Setting the volume per atom of CuAuSn2 (P-3m1) by adjusting the biaxial strain in the (0001) plane

Question: for which biaxial strain in the (0001) plane is the volume per atom of CuAuSn2 (P-3m1) equal to 21.17 Å³, within 0.04 Å³? I settle it with calculations at the PET-MAD-S 1.6 level in UPET. I can only carry out calculations at -1.6, -0.8, 0, +0.8 and +1.6 % and at no other setting.

My first calculation is at 0 %, and the result is 20.72 Å³. +1.6 % is the next setting I try, because the value is too low and stretching a crystal usually gives it more volume. It yields 21.16 Å³. This satisfies the tolerance, so no further run is needed.